Calculations with PBE in Quantum ESPRESSO 7.5 determine the biaxial strain in the (0001) plane at which the minimum direct gap of Si3N4 (P6_3/m) comes to 4.46 eV, within 0.01 eV. Runs are available only at -1.5, -0.75, 0, +0.75 and +1.5 %.

The search starts at −1.5 %, which gives 4.31 eV.

The starting setting lay at the limit of the range, and its value was below the target. All remaining candidates lay on one side of it. 0 % was tried next and gave 4.46 eV.

This lies within the tolerance of the target, so the search ends.